The 15 crystals of space group P-4m2 considered here are calculated one at a time with PET-OMAD-S in UPET 0.3.1, until one gives a longitudinal speed of sound of 3.8 km/s within 0.1 km/s. Earlier calculations give the volume per atom of every candidate, as set out in the following table.

| candidate | volume per atom (Å³) |
|---|---|
| Mg2Ag2BiSb | 23.444 |
| ZnCd3S4 | 23.254 |
| AlIn3P4 | 24.044 |
| Ga3InP4 | 21.362 |
| AlBAs2 | 18.045 |
| AlTlSb2 | 32.588 |
| GaIn3As2P2 | 25.381 |
| SiSn3 | 30.647 |
| GaBAs2 | 17.804 |
| Mg2AgAuSb2 | 22.519 |
| Al2AsN | 15.688 |
| Li2Mg2BiAs | 22.387 |
| InBSb2 | 25.218 |
| InBAs2 | 20.088 |
| AlGa3Sb4 | 28.669 |

Within crystals of space group P-4m2, earlier work shows that a lower longitudinal speed of sound is mostly found together with a larger volume per atom, and candidates are chosen accordingly.

1. The search begins with GaIn3As2P2, which gives 4.4 km/s.
2. The value lies above the target, so AlGa3Sb4, whose volume per atom of 28.669 Å³ is larger, is calculated next, giving 4.0 km/s.
3. Linear estimation from the last two results points to a volume per atom near 30.313 Å³. SiSn3, whose volume per atom is 30.647 Å³, is the closest left, and it gives 3.8 km/s.

That result is within the tolerance, and this crystal is therefore the one sought.